The question addressed here is at which pressure the density of Zr2TiO6 (Immm) comes to 5.782 g/cm³, allowing a deviation of 0.007 g/cm³. Calculations with PBE, run in GPAW 26.7.0, are used to answer it. Because runs are possible only at 0, 1.5, 3 and 6 GPa, any setting outside this list lies beyond what the data set can address.

The initial run is made at 0 GPa and gives 5.713 g/cm³. The value so far was too low, and since pressure raises the density, the search moved to 1.5 GPa, which gave 5.749 g/cm³. According to a linear estimate based on the last two runs, the target is reached at about 2.9 GPa. The nearest available setting is 3 GPa, where the result is 5.784 g/cm³. With this the search was complete, since the result is within the tolerance.